## Finding the biaxial strain in the (11-20) plane that gives NiPt (P3m1) a wanted density

We want the density of NiPt (P3m1) to be 15.321 g/cm³, within 0.030 g/cm³, and vary the biaxial strain in the (11-20) plane to get there. The calculations use PET-OMat-S in UPET. Possible runs are restricted to the settings -1.6, -0.8, 0, +0.8 and +1.6 %.

Run 1 is at 0 %. It gives 15.611 g/cm³. So far the result is too high. From physics we know that stretching a crystal usually lowers its density. Following that, the next run is at +0.8 %, which gives 15.462 g/cm³. A linear estimate through the two latest runs points to about +1.56 %. Taking the nearest setting, +1.6 %, we obtain 15.306 g/cm³. That is close enough to the target 15.321 g/cm³, and the search ends after three runs.